Finding the biaxial strain in the (111) plane at which Ni2SiO4 (spinel) reaches a target volume per atom

The question is at which biaxial strain in the (111) plane the volume per atom of Ni2SiO4 (spinel) reaches 9.39 Å³, within 0.03 Å³. This can be answered with calculations using MACE-MPA-0 in MACE 0.3.16. Of all the settings one might want, only -2.4, -1.2, 0, +1.2 and +2.4 % can actually be computed.

The first run, at 0 %, gives 9.63 Å³.
The value so far is too high. Since stretching a crystal usually gives it more volume, the next setting to try is -2.4 %, which gives 9.38 Å³.
This result is close enough to 9.39 Å³, and the search ends after two runs.